This search looks for a crystal with a shear modulus of 26.8 GPa, within 0.9 GPa, among 14 crystals of space group P-43m that contain antimony. The shear modulus is calculated with PET-MAD-S 1.6 in UPET, one candidate at a time.

Each candidate has a volume per atom from earlier calculations. These values are collected in the following table.

| candidate | volume per atom (Å³) |
|---|---|
| Ga3InSb4 | 30.439 |
| Al3GaSb4 | 29.417 |
| In4SbP3 | 27.835 |
| Ga4Sb3As | 27.312 |
| GaIn3Sb4 | 33.418 |
| Ga4SbAs3 | 24.298 |
| Ga4Sb3P | 26.532 |
| In4Sb3P | 32.447 |
| Li4Zn4SbP3 | 16.829 |
| InB3Sb4 | 21.911 |
| Al4SbAs3 | 24.517 |
| Al4Sb3As | 27.809 |
| Ga4SbP3 | 22.234 |
| In4Sb3As | 33.235 |

Among crystals of space group P-43m that contain antimony, a larger volume per atom mostly goes with a lower shear modulus. The search uses this to choose the next candidate.

1. GaIn3Sb4 is calculated first. It gives 21.7 GPa.
2. The value falls short of the target. A crystal with a smaller volume per atom is chosen next: Ga3InSb4, at 30.439 Å³. It gives 25.7 GPa.
3. The linear estimate through the last two points is a volume per atom of about 29.620 Å³. No remaining candidate matches it exactly. Al3GaSb4 is nearest, at 29.417 Å³, and gives 26.4 GPa.

This is the crystal the search was looking for. It was found after three runs.